We determine the biaxial strain in the (0001) plane for which the mean nearest-neighbour distance of Cd4TeSe2S (P3m1) equals 2.629 Å within 0.001 Å, and we do so by running r2SCAN calculations in VASP. Our runs are limited to the settings -1.5, -0.75, 0, +0.75 and +1.5 %.

We begin with a run at 0 %, which gives 2.643 Å. So far the result is too high. We know that stretching a crystal usually moves its atoms apart. This points to −0.75 %, which yields 2.636 Å. The last two runs suggest, by a straight line, that the target lies at about −1.50 %. We therefore run at −1.5 %, the closest available choice, and get 2.629 Å. The search stops here, with three runs in total, because this value matches 2.629 Å closely enough.